Selecting one of the crystals of two elements by its phonon-limited resistivity at 300 K

This experiment searches 11 crystals of two elements for a phonon-limited resistivity at 300 K of 4.0 μΩ cm, with a tolerance of 0.6 μΩ cm. The phonon-limited resistivity at 300 K of each candidate is obtained separately with PBEsol in the unnamed code. Values of Drude plasma energy from earlier calculations are given for all candidates in the table below.

| candidate | structure | Drude plasma energy (eV) |
|---|---|---|
| Hf2N | Pnnm | 3.95 |
| TaPt | P4/mmm | 6.58 |
| TaPd | P4/nmm | 4.93 |
| W3Mo | Fm-3m | 7.55 |
| AuRh | P4/nmm | 4.85 |
| TiN | NiAs type | 4.61 |
| Pd3Pt | Cu3Au type | 7.21 |
| TiPd2 | Immm | 4.34 |
| TaPt | P4/nmm | 5.12 |
| InCu5 | P-62m | 7.98 |
| AuPd | R-3m | 6.12 |

Among crystals of two elements, earlier calculations indicate that a higher Drude plasma energy usually goes with a lower phonon-limited resistivity at 300 K, and the search is guided accordingly. The search starts with TaPd, which gives 15.7 μΩ cm. The result exceeds the target. The next candidate therefore has a higher Drude plasma energy: Pd3Pt (7.21 eV), which gives 9.1 μΩ cm. Since the value lies above the target, InCu5 is chosen for its higher Drude plasma energy of 7.98 eV. Its result is 4.3 μΩ cm. This crystal is therefore the one sought, and no further candidates are examined.